Suppose we want a crystal with a defect formation energy of 2.46 eV, give or take 0.10 eV, among 11 germanium interstitials. We calculate the defect formation energy of the candidates one by one with PBE, using VASP.

For each candidate, the maximum shift of a host atom is known from previous calculations. These values are collected here.

```
candidate   crystal structure                                                                    defect  max. shift of a host atom (Å)
Si6Ge7Sn                  R3m                                         Ge interstitial, cell of 43 atoms                            1.8
Si7Ge                   P-4m2  Ge interstitial, −3% biaxial strain in the (001) plane, cell of 33 atoms                            1.4
Si3Ge                      R3                                         Ge interstitial, cell of 25 atoms                            1.5
Ge3N4                  P6_3/m                                         Ge interstitial, cell of 29 atoms                            0.1
Si3Ge3N8                  P-6                                         Ge interstitial, cell of 29 atoms                            0.1
BaSrZn2Ge2              P-6m2                                         Ge interstitial, cell of 25 atoms                            1.5
Ge                    diamond                                         Ge interstitial, cell of 33 atoms                            0.1
Mg2SiGeO6                  R3                                         Ge interstitial, cell of 41 atoms                            0.5
SiGe3O8                    C2                                         Ge interstitial, cell of 25 atoms                            1.6
Si4Ge5Sn2C                 Cm                                         Ge interstitial, cell of 25 atoms                            0.5
In2Ge2O7                 C2/m                                         Ge interstitial, cell of 34 atoms                            0.8
```

A useful guide here comes from earlier results for germanium interstitials. In these, a larger maximum shift of a host atom is mostly found together with a lower defect formation energy, and we chose candidates accordingly. The calculation for the Ge interstitial in Si3Ge3N8, the first candidate, gives 5.29 eV. We need to bring the value down, so the next crystal should have a larger maximum shift of a host atom. We pick the Ge interstitial in Si7Ge (1.4 Å) and get 3.36 eV. The result is above the target. Following the rule of thumb, we turn to a larger maximum shift of a host atom and try the Ge interstitial in Si6Ge7Sn (1.8 Å), which gives 2.45 eV. This crystal is therefore the one we set out to find, with 2.46 eV as the target, and no further candidates needed checking.